At which biaxial strain in the (110) plane does the band gap of GeO2 (rutile) come to 3.24 eV, within 0.03 eV? I used TPSSh calculations in VASP 6.6.1 to find out. The crystal structures come from an earlier relaxation with r2SCAN. My runs can be set up at -2.25, -1.5, -0.75 and 0 % and nowhere else.

I started at -1.5 %, which gives 3.43 eV. This is above the target. To learn which way to go, I made a second run at -2.25 % and obtained 3.63 eV. The linear estimate from the last two runs is about -0.79 %. I used -0.75 %, the nearest setting available, and it gives 3.23 eV. With this result the search is finished, after three runs in total.